The aim was to find which of 13 films that contain tin had a work function of 2.97 eV, within 0.05 eV. The work function was calculated with PBE in GPAW 26.7.0, one candidate at a time.

The following table gives the mean nearest-neighbour distance of the candidates, as found in earlier calculations.

| candidate | crystal structure | film | mean nearest-neighbour distance (Å) |
|---|---|---|---|
| GeSn2C(11-20) | P3m1 | 5.9 Å | 2.1976 |
| CuSn(10-10) | NiAs type | 10.9 Å | 2.6052 |
| Ga3Sn(010) | – | 8 Å, Sn at the surface | 2.6072 |
| BaSn(001) | Cmcm | 9.5 Å | 3.3051 |
| CuSn4(110) | Ccce | 8.5 Å | 2.7045 |
| SiSn(100) | I-4m2 | 13.4 Å | 2.7543 |
| Li5Sn2(0001) | R-3m | 13.2 Å | 2.8102 |
| Li2Lu3AuSn3(110) | – | 7 Å, Li at the surface | 2.7907 |
| ScTaPd2Sn2(11-20) | R3m | 8.9 Å | 2.6630 |
| Sn3F(0001) | – | 12 Å, H-capped, F at the surface | 2.4011 |
| CuAuSn8(010) | C222 | 17.7 Å | 2.7883 |
| Ca2GeSn(010) | Amm2 | 7.1 Å | 2.9064 |
| AuSn4(001) | Ccce | 6.7 Å | 2.7360 |

Since earlier results for films that contain tin had mostly paired a larger mean nearest-neighbour distance with a smaller work function, this relation was used to pick the next candidate.

Li5Sn2(0001) was calculated first and gave 3.43 eV.

The value lay above the target. Ca2GeSn(010), with a larger mean nearest-neighbour distance of 2.9064 Å, was calculated next and gave 3.45 eV.

With Ca2GeSn(010), the result went the wrong way despite the rule of thumb, which showed that the mean nearest-neighbour distance alone did not settle the matter. The search was continued. Since the value was above the target, the search moved to a larger mean nearest-neighbour distance with BaSn(001), at 3.3051 Å, which gave 2.98 eV.

With this result, the crystal that had been sought was found after three runs.